Among 12 films with (11-20) faces that contain phosphorus, find one with an electron affinity of 3.996 eV to within 0.050 eV. Each candidate needs its own PBE calculation in the unnamed plane-wave code.

Each candidate's band gap is already known from earlier work. Here they are.

| candidate | crystal structure | film | band gap (eV) |
|---|---|---|---|
| In4P3N(11-20) | R3m | 6.1 Å | 0.60 |
| InBP2(11-20) | P3m1 | 3.7 Å | 0.91 |
| Al5As3P2(11-20) | R3m | 8.0 Å | 1.24 |
| In2AsP(11-20) | R3m | 6.4 Å | 0.64 |
| BP(11-20) | R-3m | 9.7 Å | 0.38 |
| BaCaGa4P4(11-20) | P-3m1 | 3.9 Å | 0.72 |
| Al2AsP(11-20) | R3m | 4.0 Å | 2.11 |
| Al4SbAsP2(11-20) | R3m | 10.1 Å | 0.46 |
| AlInP2(11-20) | R3m | 8.1 Å | 1.52 |
| Al3As2P(11-20) | P3m1 | 6.0 Å | 0.36 |
| In5AsP4(11-20) | R3m | 4.2 Å | 1.77 |
| Ga2In2AsPN2(11-20) | – | 7 Å, P at the surface | 0.19 |

For films with (11-20) faces that contain phosphorus, earlier results link band gap and electron affinity. Where the band gap is larger, the electron affinity is mostly smaller. That steers the search.

1. Our first choice is In2AsP(11-20). The calculation gives 4.419 eV.
2. The result is above the target. We move to Al5As3P2(11-20), with a larger band gap of 1.24 eV. Its result is 4.257 eV.
3. Too high. The next candidate should have a larger band gap. We take In5AsP4(11-20) (1.77 eV), which gives 3.578 eV.
4. Drawing a straight line through the last two results suggests a band gap of about 1.44 eV. Next is AlInP2(11-20), which comes nearest with 1.52 eV. It returns 4.023 eV.

That matches 3.996 eV. The search ends after four runs.